### Searching films that contain zirconium for a crystal with a given density of states near the Fermi level

We calculate the density of states near the Fermi level of 9 films that contain zirconium one by one with PBEsol in the unnamed plane-wave code until one reaches 0.596 states/eV per atom within 0.020 states/eV per atom.

For each candidate, the mean nearest-neighbour distance is already known from earlier calculations:

| candidate | crystal structure | film | mean nearest-neighbour distance (Å) |
|---|---|---|---|
| ZrTa4C5(100) | C2/m | 13.7 Å | 2.135 |
| ZrHfNbN3(11-20) | P3m1 | 6.3 Å | 2.117 |
| Zr3Hf2N5(100) | C2/m | 18.5 Å | 2.187 |
| ZrTiSi2(100) | Pmn2_1 | 7.4 Å | 2.487 |
| Zr2WSi2(100) | P4/mbm | 10.0 Å | 2.566 |
| LuZr(010) | Cm | 4.9 Å | 3.032 |
| Zr3Hf4NbSi8(001) | – | 12 Å, Nb at the surface | 2.536 |
| ZrN(10-10) | NiAs type | 8.2 Å | 2.223 |
| ZrHfSn(10-10) | P-62m | 20.0 Å | 2.887 |

Among films that contain zirconium, a larger mean nearest-neighbour distance mostly goes with a higher density of states near the Fermi level, according to earlier results. The search uses this to pick candidates.

The search begins with ZrTa4C5(100). Its density of states near the Fermi level is 0.334 states/eV per atom.

Too low. We therefore turn to ZrTiSi2(100), whose mean nearest-neighbour distance is larger at 2.487 Å, and obtain 0.608 states/eV per atom.

With this result the crystal matches 0.596 states/eV per atom, and the search stops after two runs.